Choice of biaxial strain in the (0001) plane for a target density in CaGaAgSb2 (P3m1)

For CaGaAgSb2 (P3m1), the density is to be brought to 5.738 g/cm³, within 0.010 g/cm³, by choice of biaxial strain in the (0001) plane. Each run is a calculation with PBEsol in VASP. Only the following settings are available for calculation: -2, -1, 0, +1 and +2 %.

First run: 0 %, result 5.863 g/cm³. The last result is too high, and stretching a crystal usually lowers its density. Accordingly, +1 % is tried next. It yields 5.801 g/cm³. Fitting a straight line to the last two runs gives roughly +2.0 %. The closest setting is +2 %, where the value is 5.741 g/cm³. This meets the target 5.738 g/cm³ within the tolerance. The search ends, having taken three runs.